Target electron affinity within a group of films that contain phosphorus

Search over 13 films that contain phosphorus for an electron affinity of 4.37 eV, within 0.09 eV. Method: HSE06@PBE. Program: GPAW 26.7.0. One candidate per run. Relaxation of the structures was done earlier, with PBE. The band gap of each candidate is known from earlier calculations. The table lists them.

| candidate | crystal structure | film | band gap (eV) |
|---|---|---|---|
| AlGa2AsP2(11-20) | P3m1 | 4.0 Å | 2.7 |
| Al2SbP(010) | Cm | 4.1 Å | 2.4 |
| Ca4AsPI2(010) | C2/m | 4.4 Å | 2.2 |
| Ba3ZnP2S(110) | P4/mmm | 9.9 Å | 1.2 |
| K3GaP2(110) | C2/c | 7.3 Å | 1.8 |
| In3AsP2(100) | I-4m2 | 8.5 Å | 1.6 |
| ZnSiP2(110) | I-42d | 13.4 Å | 1.6 |
| Ga6AsP5(100) | C2 | 17.6 Å | 1.7 |
| AlGa3AsP3(010) | Cm | 9.8 Å | 1.7 |
| Al3Ga3Sb3As2P(10-10) | P31m | 6.3 Å | 0.9 |
| AlIn2As2P(010) | Cm | 4.2 Å | 2.5 |
| AlInAsP(11-20) | R3m | 4.1 Å | 2.6 |
| Ga4As3P(010) | Cm | 6.0 Å | 1.0 |

For films that contain phosphorus, earlier results indicate that the electron affinity is mostly smaller where the band gap is larger. The search uses this to decide which candidate to try.

Starting with AlIn2As2P(010) gives an electron affinity of 3.33 eV. That is too low. So the next candidate has a smaller band gap: Ga6AsP5(100), with 1.7 eV. It gives 3.94 eV. A straight line through the last two points meets the target near a band gap of 1.1 eV. Among those left, Ba3ZnP2S(110) is nearest with 1.2 eV. Its result is 2.65 eV. For Ba3ZnP2S(110), the value moved the wrong way. The band gap is not the only factor. The search goes on. To bring the value up, I picked Al3Ga3Sb3As2P(10-10), with a smaller band gap (0.9 eV), and got 4.42 eV. This crystal meets the target. Done.